## Finding a crystal with the wanted effective electron mass among crystals that contain arsenic

Using PBE in CP2K, we go through 13 crystals that contain arsenic one by one, looking for an effective electron mass of 0.32 mₑ within 0.03 mₑ. All calculations start from structures relaxed with PBEsol.

The table below lists the band gap for each candidate, taken from earlier calculations.

```json
[
  {"candidate": "Al4AsP3O16 (I-4)", "band gap (eV)": 4.9},
  {"candidate": "AlAsO4 (P-42_1m)", "band gap (eV)": 1.6},
  {"candidate": "CaZn2As2 (P-3m1)", "band gap (eV)": 0.5},
  {"candidate": "Na6Mn2AsPC2O14 (Pm)", "band gap (eV)": 1.7},
  {"candidate": "AlGa7As5P3 (Cm)", "band gap (eV)": 0.9},
  {"candidate": "Cd2As3I (C2/c)", "band gap (eV)": 0.8},
  {"candidate": "Al5In3Sb2As2P4 (Cm)", "band gap (eV)": 0.6},
  {"candidate": "Li2TaAsO6 (R-3)", "band gap (eV)": 2.7},
  {"candidate": "AlIn5As2P4 (Cm)", "band gap (eV)": 0.7},
  {"candidate": "AlGaIn4As4P2 (P1)", "band gap (eV)": 0.4},
  {"candidate": "Al4As3PO16 (I-4)", "band gap (eV)": 4.4},
  {"candidate": "Cs4MnAs2Cl12 (R-3m)", "band gap (eV)": 1.8},
  {"candidate": "InAsO4 (P3_121)", "band gap (eV)": 2.4}
]
```

To pick the next candidate, it helps that in earlier results for crystals that contain arsenic, those with a larger band gap mostly had a larger effective electron mass.

The first candidate is Cs4MnAs2Cl12, and its effective electron mass comes out as 0.54 mₑ. Being too high, this points towards a smaller band gap. The candidate Al5In3Sb2As2P4, with a band gap of 0.6 eV, gives 0.12 mₑ. Drawing a straight line through the last two points, the target should sit at a band gap near 1.2 eV. The closest remaining candidate is AlGa7As5P3 at 0.9 eV, which gives 0.08 mₑ. This time the rule of thumb did not hold: AlGa7As5P3 took us further from the target. So the band gap is not all that matters here. The search goes on. Since the result falls short of the target, the next candidate is Na6Mn2AsPC2O14, with a larger band gap of 1.7 eV. Its result is 0.57 mₑ. A straight line through the last two results puts the target at a band gap of about 1.3 eV. Of the candidates left, AlAsO4 comes nearest (1.6 eV), and it gives 0.33 mₑ. That fits the target of 0.32 mₑ, so this crystal is the answer.